**Bi3SbSe6 (single layer) and strain along the line at right angles to a shortest lattice vector under uniaxial stress: a step-by-step search for a wanted band gap**

Here we search for the strain along the line at right angles to a shortest lattice vector under uniaxial stress that brings the band gap of Bi3SbSe6 (single layer) to 0.900 eV, to within 0.010 eV. Each trial is a calculation with rSCAN in VASP 6.6.1. Before these calculations, the crystal structures had already been relaxed with a different method, PBEsol. Only -1, 0, +1 and +2 % are available as settings for the runs, and any answer must be chosen from among them.

At 0 %, the starting point of the search, the result is 0.996 eV. This is too high, but from a single run we cannot yet tell which way to go, so we make a second run at +2 %. It gives 0.859 eV.

The last two runs define a straight line that crosses the target at around +1.4 %. At +1 %, the closest setting to that, the result is 0.927 eV. The target 0.900 eV lies between the results for +1 % and +2 %, which are neighbouring settings, yet neither result falls within the tolerance. The closer of the two is +1 %, with 0.927 eV. A straight line between the two results would reach the target at about +1.4 %.